At which biaxial strain in the (001) plane does Ba2ZrTiO6 (P4/mmm) have a mean nearest-neighbour distance of 2.182 Å, within 0.002 Å? Calculations with MACE-MPA-0+D3(BJ) in MACE provide the answer. It is worth keeping in mind that the runs are limited to a fixed set of settings, namely -1, 0, +1 and +2 %.

We start at 0 % and obtain 2.194 Å. As stretching a crystal usually moves its atoms apart, and the present value is too high, the search moves towards -1 %. With this setting we obtain 2.182 Å. This agrees with the target within the tolerance, which concludes the search.